# Searching crystals of three elements for a chosen mean nearest-neighbour distance

The target is a mean nearest-neighbour distance of 1.96 Å, within 0.02 Å, and the candidates are 12 crystals of three elements. Calculations with PBEsol in VASP are run for one of them at a time.

Each candidate's mean atomic mass is known in advance. Here they are.

```
candidate  structure  mean atomic mass (u)
PbSnS2         Fd-3m                  97.5
RbKBr2        P4/mmm                  71.1
Zr4Si3Ge        P2/m                  65.2
ZrCuSi2       P4/nmm                  52.7
Zr2CN          P-3m1                  52.1
MnCo4Ni3       P-4m2                  58.3
Al2CoCu          R3m                  44.1
BaCu2As2      I4/mmm                  82.9
MgAl2Cu         Cmcm                  35.5
Ba3GeO         Pm-3m                 100.1
Ga4AgAu       Pmn2_1                  97.3
MgZnO2           R3m                  30.4
```

For crystals of three elements, earlier results suggest that where the mean atomic mass is higher, the mean nearest-neighbour distance is mostly larger as well. That points us toward the next candidate.

The first candidate is MnCo4Ni3, and its mean nearest-neighbour distance comes out as 2.43 Å.

Since the value is too high, we pick a candidate with a lower mean atomic mass. That is MgAl2Cu, at 35.5 u, which yields 2.52 Å.

The result for MgAl2Cu moved away from the target, against the rule of thumb, so the mean atomic mass is not all that counts. We continue with the search. Since the value is too high, we pick a candidate with a lower mean atomic mass. That is MgZnO2, at 30.4 u, which yields 1.97 Å.

This is the crystal we were looking for, and the search ends here.